Among 8 crystals of four elements, one was sought with a band gap of 2.7 eV, within 0.1 eV. The HSEsol calculations, run in the unnamed plane-wave code, took one candidate at a time. The structures used here had first been relaxed with r2SCAN. The table gives the mean atomic mass of each candidate, known in advance.

```
candidate   structure  mean atomic mass (u)
YAlBN3           P3m1                    28
Ba2GaOsO6       Fm-3m                    63
ScAl2InN4      P4/mmm                    34
TaWSi2Ge2        Amm2                    94
LuScGa6N8        C2/m                    47
Y2ScGaN4           Cm                    44
Y2ScAlN4           Cm                    38
Mg3Zn2CdO6       P31m                    34
```

This rule held for crystals of four elements in earlier results: those with a higher mean atomic mass mostly had a smaller band gap. It shaped the order of the search.

1. The calculation for Y2ScAlN4, the first candidate, gave 1.5 eV.
2. That was too low, so the next candidate had a lower mean atomic mass: YAlBN3, with 28 u. It gave 2.7 eV.

With that result, the search had found its crystal after two runs.